We want the pressure at which the volume per atom of Ta3AlCo6Ir2 (Cm) comes to 12.537 Å³, give or take 0.030 Å³. Calculations with vdW-DF-C09 in SIESTA should tell us. Keep in mind that the calculations can only be done at 0, 3, 6 and 12 GPa.

At 0 GPa, the first result is 13.034 Å³. So far the result is too high. We know that pressure lowers the volume per atom, so that points to 6 GPa as the next setting. It gives 12.760 Å³. A straight line through the last two runs reaches the target at about 10.9 GPa. The nearest available setting is 12 GPa, which gives 12.517 Å³. The search ends here, since this is within the tolerance. Total: three runs.